Among 9 crystals of space group P3m1 that contain nitrogen, you look for a bulk modulus of 283 GPa, with a tolerance of 8 GPa. The calculations run one by one in VASP 6.6.1 with PBEsol. We start from known values. The next table gives the formation energy of each candidate from earlier work.

\begin{tabular}{lr}
\hline
candidate & formation energy (eV/atom) \\
\hline
InBPN & -0.2004 \\
HfTi2CN2 & -1.6159 \\
In3SbPN & 0.1409 \\
InBAsN & -0.0975 \\
Ta2NbCN2 & -1.0205 \\
InBSbN & 0.1146 \\
NbMoN & -0.6120 \\
AlB2N3 & -1.0851 \\
Ti3AlN4 & -1.4331 \\
\hline
\end{tabular}

Among crystals of space group P3m1 that contain nitrogen, those with a higher formation energy mostly have a lower bulk modulus in earlier results, and this guides our choice.

1. For InBSbN, the first candidate, you obtain 96 GPa.
2. Since the value falls short of the target, AlB2N3 comes next, with a lower formation energy of -1.0851 eV/atom. It gives 288 GPa.

AlB2N3 yields 288 GPa and meets the target. This takes two runs in total.